Task: find which of 13 crystals of three elements has a minimum direct gap of 1.6 eV, within 0.1 eV. The minimum direct gap is calculated for one candidate at a time with HSEsol in VASP. Structure relaxation was done separately, with r2SCAN.

Candidates and their known mean atomic mass:

| candidate | mean atomic mass (u) |
|---|---|
| Cu2GeS3 (Cc) | 49.3 |
| GeSnO4 (P6_3mc) | 42.6 |
| InCu7O4 (P2/m) | 52.0 |
| Al2AsP (P3m1) | 40.0 |
| GaIn2P3 (P3m1) | 65.4 |
| MgTiO3 (R-3) | 24.0 |
| ZnSnO3 (R-3) | 46.4 |
| TiSiC2 (P3m1) | 25.0 |
| HfSi2C3 (P3m1) | 45.1 |
| LaNbSe4 (C2/c) | 91.3 |
| TiSnO3 (I4/m) | 42.9 |
| Sr3BiN (Pm-3m) | 97.2 |
| NaBeAs (P6_3/mmc) | 35.6 |

Among crystals of three elements, earlier results show that a higher mean atomic mass mostly goes with a smaller minimum direct gap. This guides the choice of candidates.

Starting with Al2AsP, the result is 2.6 eV. To lower the result, InCu7O4 is tried, with a higher mean atomic mass of 52.0 u. It gives 1.5 eV. This crystal is the one sought, and the search ends.